I ask which of 10 crystals that contain aluminium has a maximum zone-centre phonon frequency without LO shift of 646.2 cm⁻¹, within 20.0 cm⁻¹, and calculate the maximum zone-centre phonon frequency without LO shift for one candidate at a time with r2SCAN in the unnamed code. Earlier calculations give the following values of bulk modulus for the candidates.

| candidate | bulk modulus (GPa) |
|---|---|
| YAlInN3 (P3m1) | 195 |
| Al5RhMo2 (P4/mmm) | 165 |
| Al2CuAg (P3m1) | 108 |
| AlGaTeO6 (P-42_1m) | 221 |
| AlGaO3 (cubic perovskite) | 190 |
| Al2CuIr (P4/mmm) | 185 |
| ZrAl6W (P4/mmm) | 131 |
| Al2CoAg (Heusler) | 149 |
| Ti2Al5Mo (P4/mmm) | 131 |
| AlGa2In3P6 (P31m) | 76 |

I choose candidates with the help of earlier results for crystals that contain aluminium: in these, the bulk modulus and the maximum zone-centre phonon frequency without LO shift mostly rise together, so a higher bulk modulus points to a higher maximum zone-centre phonon frequency without LO shift. For Al2CoAg, the first candidate, the result is 292.0 cm⁻¹. The result stays under the target, so the next candidate should have a higher bulk modulus. For YAlInN3, with 195 GPa, I get 649.4 cm⁻¹. So this is the crystal the search was meant to find.